Among 10 crystals of two elements, which one reaches a band gap of 1.68 eV, within 0.20 eV? Candidates are calculated one by one with HSE06@PBE in GPAW 26.7.0. Structures came from an earlier relaxation with r2SCAN+D3(BJ). The table lists the known mean atomic mass for each candidate.

| candidate | structure | mean atomic mass (u) |
|---|---|---|
| SnSe2 | CdI2 type | 92 |
| InS | P6_3/mmc | 73 |
| SbF5 | P6_3/mmc | 36 |
| WS2 | P6_3/mmc | 83 |
| GeAs | C2/m | 74 |
| GaS | P6_3/mmc | 51 |
| H2O | P4_2nm | 6 |
| SnBr4 | P-43m | 88 |
| ZrCl4 | P2/c | 47 |
| SiP2 | Pbam | 30 |

The choice is guided by a trend seen in earlier results for crystals of two elements: a higher mean atomic mass mostly goes with a smaller band gap.

The first candidate is H2O, and its band gap comes out as 7.66 eV.

With the last result too high, GeAs follows (mean atomic mass 74 u, which is higher), and it gives 0.75 eV.

A straight line through the last two results puts the target at a mean atomic mass of about 65 u. Of those left, InS comes nearest (73 u), and it gives 1.60 eV.

This crystal matches 1.68 eV within tolerance, which ends the search.